**Picking a crystal by its minimum direct gap from crystals of the NiAs type**

The task is to find, among 8 crystals of the NiAs type, a crystal whose minimum direct gap is 3.08 eV within 0.10 eV. I run HSE06 in VASP 6.6.1 for one candidate after another. For the structures themselves I relied on a prior relaxation with PBEsol. The mean atomic mass is known for all candidates. The table below shows it.

| candidate | mean atomic mass (u) |
|---|---|
| BN | 12.4 |
| ZnS | 48.7 |
| BeSe | 44.0 |
| CdS | 72.2 |
| GaN | 41.9 |
| PbS | 119.6 |
| MgS | 28.2 |
| ScN | 29.5 |

Earlier results for crystals of the NiAs type show that those with a higher mean atomic mass mostly have a smaller minimum direct gap. I use this to choose the next candidate.

1. My first calculation is for BeSe, which gives 3.34 eV.
2. This is too high, so I take a crystal with a higher mean atomic mass next: ZnS, whose mean atomic mass is 48.7 u. It gives 3.12 eV.

This is the crystal I was after, which ends the search.